At what share of S replaced by Te does WS2 (P6_3/mmc) reach a density of 7.6 g/cm³, within 0.1 g/cm³? I worked it out with r2SCAN+rVV10 calculations in the unnamed plane-wave code. Runs are only possible at 0, 37.5, 62.5, 75 and 100 %, so I'll stick to those.

At 37.5 % the first calculation gives 8.4 g/cm³. This is above the target, but one run isn't enough to know where to go, so the second run was at 75 %, giving 9.0 g/cm³. The change moved away from the target, so the next run was at 0 %, in the other direction, which gives 7.6 g/cm³. That is within the tolerance, so I stopped there.

I've put every run from above into the table below, in chronological order.

| share replaced (%) | density (g/cm³) |
|---|---|
| 37.5 | 8.4 |
| 75 | 9.0 |
| 0 | 7.6 |